The question is which of 12 films with (100) faces has a surface energy within 0.08 J/m² of 0.64 J/m². PET-MAD-S 1.6+D3(BJ) calculations in UPET are done for one candidate at a time.

Values of the mean nearest-neighbour distance from earlier calculations are available for the candidates and are summarised below.

```
candidate	crystal structure	film	mean nearest-neighbour distance (Å)
LiBeAs(100)	P4/nmm	9.4 Å	2.350
HfGeO4(100)	I-4m2	3.9 Å	1.859
AlGaInSb3(100)	Imm2	6.7 Å	2.679
LaLuO3(100)	Pnma	5.9 Å	2.151
GaB2As3(100)	Imm2	7.2 Å	2.097
Al2GaIn2Sb5(100)	Imm2	4.5 Å	2.655
Zn2CdS3(100)	I-4m2	3.9 Å	2.282
Ag3BrCl2(100)	Immm	4.0 Å	2.502
GaIn2As3(100)	Imm2	6.3 Å	2.510
AlIn2BN4(100)	I-4	6.8 Å	1.675
GaRu2P(100)	P2_1	14.1 Å	2.318
Al2GaAs2P(100)	Imm2	8.0 Å	2.368
```

Earlier results for films with (100) faces show that those with a larger mean nearest-neighbour distance mostly have a lower surface energy. This was used to guide the choice.

The first candidate is AlIn2BN4(100), with a surface energy of 2.78 J/m². Too high a value calls for a larger mean nearest-neighbour distance. The next candidate, GaIn2As3(100) with 2.510 Å, gives 0.76 J/m². The value is above the target, and Al2GaIn2Sb5(100), with a larger mean nearest-neighbour distance of 2.655 Å, is tried next. It gives 0.57 J/m². With this result the search is complete: this crystal is the one required.